For NiCu (C2/m), the strain along [010] under uniaxial stress is to be found at which the Fermi velocity equals 2.32 ×10⁵ m/s to within 0.01 ×10⁵ m/s. The question is answered by calculations with LDA, using SIESTA. No settings other than -2.4, -1.2, 0, +1.2 and +2.4 % were considered in the calculations.

The value obtained in the first run, at 0 %, is 2.36 ×10⁵ m/s. This is too high, and the direction cannot be told from one run, so a second run is made at +1.2 %, giving 2.32 ×10⁵ m/s. This value lies within the tolerance, so the search was concluded after two runs.